The aim is to find the biaxial strain in the (100) plane at which YTaO4 (P2/c) has an in-plane stress of -1.533 GPa, to within 0.300 GPa. Calculations were carried out with PBEsol in VASP 6.6.1. Results can be obtained at -1, -0.5, +0.5 and +1 %, but not at intermediate or further settings.

The value obtained at +0.5 %, the starting point, is 1.349 GPa. The result up to this point is too high. Given that more stretching needs more tensile stress, the setting -1 % is taken next, and it gives -2.846 GPa. According to a straight line through the last two values, the target should be met at roughly -0.53 %. The run at -0.5 %, the nearest setting available, gives -1.394 GPa. This value meets the target within the tolerance, and the search is therefore complete.